Aim of this series: the share of In replaced by Al giving ScInN2 (C2/m) a mean nearest-neighbour distance of 2.14 Å within 0.01 Å, found from runs with PBEsol in GPAW 26.7.0. Only the settings 0, 33.3, 66.7 and 100 % were available for runs.

The series began at 0 %, with a result of 2.26 Å.

The first run had used a setting at one end of the range, and its result was too high. Only settings on one side were left, so 33.3 % came next. It gave 2.19 Å.

The last two results, joined by a straight line, put the target near 57 %. The next run was at 66.7 %, the closest available, and gave 2.14 Å.

The search ended here, since the result was inside the tolerance. Total: three runs.